The search varies the biaxial strain in the (0001) plane until the volume per atom of ZrTe (WC type) matches 23.17 Å³ within 0.03 Å³, using LDA in VASP. Runs are possible at -0.75, 0, +0.75 and +1.5 % only.

The first run, at 0 %, gives 22.96 Å³.
So far the result is too low, and stretching a crystal usually gives it more volume. The next run therefore uses +0.75 % and yields 23.15 Å³.
This meets the target of 23.17 Å³ within the tolerance, so no further run follows.